Question: which biaxial strain in the (010) plane brings the minimum direct gap of BN (Fmm2) to 6.003 eV, within 0.020 eV? We use HSE06@PBE calculations in GPAW to find out. We did not relax the structures with the same method. The relaxation was done before, with rev-vdW-DF2. You can run the calculation at -2.4, -1.2, 0, +1.2 and +2.4 %, but at no other setting.

First we calculate at 0 %. This gives 5.901 eV. This falls short of the target. One point is not enough to choose a direction. At +2.4 % we get 5.759 eV. A straight line through the last two runs reaches the target at about −1.7 %. The nearest available setting is −1.2 %. It gives 5.998 eV. That meets the target of 6.003 eV. No more runs are needed.